# Screening films that contain indium by electron affinity

The search covers 13 films that contain indium and seeks an electron affinity of 3.85 eV, within 0.06 eV, using PBEsol in GPAW for one candidate after another. Each candidate already has a calculated band gap from earlier work, listed here:

```
candidate          crystal structure                     film  band gap (eV)
AlGaIn2As4(010)                   Cm                    4.2 Å           1.58
InCuTeS(11-20)                   R3m                    8.4 Å           0.18
InSb(10-10)                 wurtzite                    8.0 Å           0.67
RbInTe2(101)                       –   8 Å, Rb at the surface           1.35
Al3InN4(11-20)                  P3m1                    8.0 Å           1.41
In2CS(11-20)                     R3m                    5.7 Å           0.43
InCuTe2(110)                   I-42d                    4.4 Å           0.95
In3BiSb2(10-10)                    –  12 Å, Bi at the surface           0.40
Al5InAs6(010)                     Cm                   18.3 Å           0.85
Y2Sc2InN5(010)                  Immm                    4.7 Å           1.03
Sr2InPO6(110)                  Fm-3m                    8.2 Å           0.19
ScInPN(11-20)                    R3m                    5.6 Å           0.97
Ga2InSbAs2(11-20)               P3m1                    8.4 Å           0.82
```

The search relies on a trend from earlier results for films that contain indium: where the band gap is larger, the electron affinity is mostly smaller.

A calculation for InSb(10-10), the first candidate, gives an electron affinity of 3.94 eV. Since the value lies above the target, the search picks Ga2InSbAs2(11-20), whose band gap of 0.82 eV is larger. It gives 3.98 eV. Against the rule of thumb, Ga2InSbAs2(11-20) lands further from the target. The band gap is not all that counts. Since the value lies above the target, the search picks InCuTe2(110), whose band gap of 0.95 eV is larger. It gives 3.89 eV. The search ends here, after three runs, with this crystal as the answer.